Suppose we need In3As2P (Pmm2) with a lattice parameter c of 6.10 Å, within 0.01 Å. Which share of As replaced by Sb achieves this? Calculations with r2SCAN in the unnamed code will tell. Calculations are available only at the following settings: 0, 25, 50, 75 and 100 %.

We begin at 75 % and obtain 6.27 Å.
Because the result is too high and one run gives no direction, we add a run at 25 %, which yields 6.10 Å.
Here the result meets the target within the tolerance, and the search is complete after two runs.